This entry follows a search among 13 crystals that contain chlorine for a band gap of 1.23 eV, to within 0.20 eV. Each candidate was calculated in turn with PBE+D3(BJ) in Quantum ESPRESSO 7.5. Be aware that the structures were not relaxed with the same method. The relaxation was done earlier with PBE. The table below gives the mean atomic mass of each candidate, which is known beforehand.

| candidate | structure | mean atomic mass (u) |
|---|---|---|
| Cs2SnCl6 | Fm-3m | 66.4 |
| LaClO | P4/nmm | 63.5 |
| CsCl | CsCl type | 84.2 |
| SrCl2 | fluorite | 52.8 |
| RbBa2PCl2 | P-6m2 | 77.0 |
| BaCSNCl | P2_1/m | 46.2 |
| Bi3SbAsClO4 | Cm | 92.3 |
| Ag6TeSCl2 | C2 | 87.8 |
| Ag3AuCl4 | I4/mmm | 82.8 |
| AgCl | zinc blende | 71.7 |
| Ba2Cl2O | Cmmm | 72.3 |
| Bi6Sb2AsPCl2O8 | P1 | 90.1 |
| Cs2RbCl3 | I4/mmm | 76.3 |

Among crystals that contain chlorine, a higher mean atomic mass has mostly gone with a smaller band gap in earlier results, and the search uses this. A first calculation for Ag6TeSCl2 yields a band gap of 0.50 eV. The result lies below the target. We therefore moved to a lower mean atomic mass and tried Ag3AuCl4 (82.8 u), which gives 0.00 eV. Contrary to the rule of thumb, Ag3AuCl4 took the value further from the target. The mean atomic mass is evidently not the only factor, so the search carries on. Since the value is too low, the next candidate should have a lower mean atomic mass. That is Ba2Cl2O, at 72.3 u, and it yields 2.95 eV. A straight-line estimate through the last two results lands at a mean atomic mass of about 78.4 u. Since RbBa2PCl2, at 77.0 u, is closest among the rest, it was run next and gave 1.29 eV. So this is the crystal we were after, and no further candidates need checking.